### A screen of crystals of four elements for a target effective hole mass

Using r2SCAN in VASP, we went through 8 crystals of four elements one candidate at a time, looking for one with an effective hole mass of 0.215 mₑ, within 0.030 mₑ. Structural relaxation was carried out separately, with PBEsol, ahead of these calculations. Each candidate's minimum direct gap is already available from earlier calculations, and we list these values here.

```
candidate,minimum direct gap (eV)
KInBrCl (P4mm),3.288
ScGaInN3 (P3m1),2.285
Al6InSb5As2 (Imm2),1.102
Al3Ga4As6P (I-4m2),1.521
Cs2TiCu2Se4 (P4_2/mcm),1.820
TlBiTeSe (R3m),0.430
MgHgTeSe (R3m),0.714
SrTi2SnO6 (P4/mmm),1.311
```

Among crystals of four elements, a larger minimum direct gap has mostly gone together with a larger effective hole mass in earlier results. This trend guides which candidate we try next. The search starts with MgHgTeSe, which gives 0.174 mₑ. The result falls short of the target, which points to a larger minimum direct gap. We therefore take Al6InSb5As2 (1.102 eV) and obtain 0.193 mₑ. This is within the tolerance of the target value, so this crystal is the one we were looking for, found after two runs.